# Finding the strain along [100] under uniaxial stress at which CdGeP2 (I-42d) reaches a target transverse strain

The transverse strain of CdGeP2 (I-42d) is to reach 0.6 %, within 0.1 %, by a suitable choice of strain along [100] under uniaxial stress. Calculations with PET-MAD-S 1.6+D3(BJ) in UPET find it. The available settings are limited to -1.5, -0.75, +0.75 and +1.5 %.

At +0.75 %, the first run gives -0.3 %. The value is too low. We know that a crystal that is stretched in one direction usually shrinks across it, so -0.75 % is the setting to try, and it yields 0.3 %.

A linear estimate gives about -1.50 %. The nearest setting that can be run is -1.5 %. It gives 0.6 %. The result meets the target 0.6 % within the tolerance, so no further run is needed.